We wanted to find the thickness of a hydrogen-capped film with (11-20) faces at which SiGe (P-6m2) had a minimum direct gap of 2.06 eV, give or take 0.05 eV. For that we ran r2SCAN in GPAW 26.7.0. Only the settings 5.9, 7.8, 9.8 and 11.7 Å are admissible for the calculations.

We opened with a run at 5.9 Å. It returned 2.84 eV. That first run, at the outermost setting, gave a value that was too high. Nothing lay past it, so we went the other way to 7.8 Å, and the result was 2.43 eV.

That step went the right way but not far enough, so we went further, to 9.8 Å. It gave 2.08 eV. That fell inside the tolerance, and we were done after three runs.